Which of 10 crystals of space group P3m1 has an effective hole mass of 1.0 mₑ, within 0.1 mₑ? The effective hole mass is calculated for one candidate at a time, with PBEsol in Quantum ESPRESSO 7.5.

The following table gives the minimum direct gap of each candidate. All values come from earlier calculations.

```
candidate    minimum direct gap (eV)
AlGa5In2P8                       0.7
ZrHfGeO6                         2.3
Al3Ga3As4P2                      1.0
Sc2AlInN4                        1.7
MgZnGe2O4                        0.9
YAgS2                            2.1
Ga2BP3                           0.9
Be5CdSe6                         1.4
ZnCd2Te2Se                       0.3
InSiCN                           1.5
```

The search relies on earlier results for crystals of space group P3m1. In these, the effective hole mass is mostly larger where the minimum direct gap is larger.

1. Starting candidate: YAgS2, with 0.6 mₑ.
2. The result is below the target. ZrHfGeO6 has a larger minimum direct gap (2.3 eV) and is tried next. It gives 1.0 mₑ.

This is the crystal that was looked for. The search ends here.